Formation energy among crystals of space group Pm that contain oxygen

The question addressed here is which of 11 crystals of space group Pm that contain oxygen has a formation energy of -2.87 eV/atom, within 0.05 eV/atom. The formation energy is calculated for one candidate at a time with PBEsol in Quantum ESPRESSO.

The mean nearest-neighbour distances of the candidates are known from previous calculations and are given below.

```
candidate	mean nearest-neighbour distance (Å)
TiNb2WO8	1.98
KCuH2O2	1.42
Ba2Sc4ZrHfO12	2.12
HfWO5	1.89
MgZn3O4	1.97
LaYH2O4	1.64
Hf2NbWO8	2.02
CaHfTiPbO6	2.01
Mg3ZnCd2O6	2.01
Cs2PNO6	1.70
HfTiWMoO8	1.98
```

For crystals of space group Pm that contain oxygen, the formation energy has been found in most cases to decrease as the mean nearest-neighbour distance increases, which informs the selection of the next candidate.

The first candidate is LaYH2O4, and its formation energy comes out at -2.69 eV/atom. The value lies above the target. The next candidate is therefore Cs2PNO6, with a larger mean nearest-neighbour distance of 1.70 Å, and its calculation yields -1.61 eV/atom. Against the expectation from the rule of thumb, Cs2PNO6 gives a value further from the target. The mean nearest-neighbour distance is therefore not the sole factor, and the search proceeds. As the result is too high, Ba2Sc4ZrHfO12 is chosen next, its mean nearest-neighbour distance of 2.12 Å being larger. It produces -3.40 eV/atom. Since the value falls short of the target, the search turns to a crystal with a smaller mean nearest-neighbour distance, namely MgZn3O4 (1.97 Å). The result is -1.78 eV/atom. Joining the last two results by a straight line indicates a mean nearest-neighbour distance of roughly 2.07 Å for the target. The nearest remaining candidate is Hf2NbWO8 (2.02 Å), which gives -2.84 eV/atom. This crystal thus satisfies the condition of the search, which ends here.